For AlGe2SbSe5 (P3m1), the biaxial strain in the (0001) plane giving a volume per atom of 23.783 Å³ within 0.040 Å³ is sought through rev-vdW-DF2 calculations in VASP. The accessible settings are limited to -1.6, -0.8, 0, +0.8 and +1.6 %.

The first run, at 0 %, gives 23.368 Å³. Because stretching a crystal usually gives it more volume, a result that is too low points to +1.6 % as the next setting. This run gives 23.771 Å³. This lies within the tolerance of the target, so the search ends after two runs.